At what thickness of a film with (111) faces does the minimum direct gap of SrH2 (fluorite) reach 3.839 eV, within 0.010 eV? Calculations with HSE06@PBE in GPAW 26.7.0 were used to find out. The geometries used here come from an earlier relaxation with PBE, not with the method that produced the tabulated values. Calculations are available only at the following settings: 6.8, 10.2, 13.5 and 16.9 Å.

At 16.9 Å, the starting point, the result is 3.786 eV.

The first run sat at one end of the available settings and its value came out too low. That leaves only the settings on one side, so the next run uses 13.5 Å, which gives 3.842 eV. That meets the target within the tolerance, which ends the search after two runs.